Elastic constant C33 of crystals of space group R3m: search for a target value

Which of 12 crystals of space group R3m has an elastic constant C33 of 109.9 GPa within 2.0 GPa? Candidates are calculated one after the other with Stillinger-Weber in LAMMPS. Values of volume per atom for each candidate, from earlier calculations, are listed below.

```
candidate	volume per atom (Å³)
Zn5TeSe2S2	22.9
Zn4CdTe5	29.4
Cd5Te2Se2S	29.5
Cd5TeSeS3	27.0
Zn5TeSeS3	22.4
Zn2CdHgTe4	31.0
Hg5TeSeS3	27.2
ZnCdSeS	23.8
Zn3Cd5Se7S	25.4
Zn6HgTe7	29.1
Zn3Cd2TeS4	23.3
CdHg4S5	25.1
```

Earlier results for crystals of space group R3m show that those with a larger volume per atom mostly have a lower elastic constant C33. This guides the choice of candidates.

1. The search starts with Cd5Te2Se2S, which gives 92.3 GPa.
2. Too low. Moving to a smaller volume per atom, the next run is Cd5TeSeS3 (volume per atom 27.0 Å³), with a result of 106.3 GPa.
3. Since the value is below the target, Zn3Cd5Se7S is chosen next for its smaller volume per atom of 25.4 Å³. It yields 98.8 GPa.
4. With Zn3Cd5Se7S the deviation increased, against the expected trend. The volume per atom alone does not account for the result, so further runs follow. Since the value is below the target, Zn3Cd2TeS4 is chosen next for its smaller volume per atom of 23.3 Å³. It yields 122.6 GPa.
5. A linear estimate from the last two results gives a volume per atom of roughly 24.4 Å³. The closest remaining candidate is ZnCdSeS (23.8 Å³), with a result of 128.6 GPa.
6. ZnCdSeS moved the result away from the target. The volume per atom is evidently an incomplete guide, and the search continues. Since the value is above the target, CdHg4S5 is chosen next for its larger volume per atom of 25.1 Å³. It yields 110.8 GPa.

The result matches the target, which identifies this crystal as the one sought and ends the search.